Target: an in-plane stress of 2.997 GPa for LiO (P6_3/mmc), with a tolerance of 0.300 GPa. We vary the biaxial strain in the (0001) plane and calculate each case with PET-OMat-S in UPET. Only -1.5, -0.75, +0.75 and +1.5 % are possible settings for a run here.

The first run, at -1.5 %, gives -3.676 GPa. So far the result is too low. The physics helps here: more stretching needs more tensile stress. Following that, we run +0.75 % and obtain 1.606 GPa. A linear estimate through the last two runs points to about +1.34 %. We run the nearest setting, +1.5 %, and obtain 3.116 GPa. That is inside the tolerance. No further runs are needed.

Here are all of those runs together, in the order we ran them.

```
strain (%),in-plane stress (GPa)
-1.5,-3.676
0.75,1.606
1.5,3.116
```